A target effective hole mass among crystals of space group R-3

This section searches 8 crystals of space group R-3 for one with an effective hole mass of 0.8 mₑ, to within 0.1 mₑ. Candidates are calculated one at a time with mBJ in VASP 6.6.1. Structural relaxation had been carried out with r2SCAN before the properties were calculated.

For each candidate, the minimum direct gap is already known from earlier calculations. These values are listed below.

| candidate | minimum direct gap (eV) |
|---|---|
| CaHgC2O6 | 4.754 |
| AlInS3 | 2.722 |
| AlInSe3 | 1.218 |
| In6WO12 | 4.037 |
| AlInO3 | 4.626 |
| CaZnC2O6 | 7.075 |
| SiSn3O8 | 2.750 |
| ScCu3Se3 | 1.324 |

Earlier results for crystals of space group R-3 indicate that a larger minimum direct gap mostly goes together with a larger effective hole mass. The choice of candidates was based on this. For CaHgC2O6, the first candidate, the effective hole mass is 2.2 mₑ. This is too high, so a crystal with a smaller minimum direct gap is tried next: AlInS3, whose minimum direct gap is 2.722 eV. It gives 0.8 mₑ. This crystal therefore meets the target of 0.8 mₑ, and no further candidates need to be examined.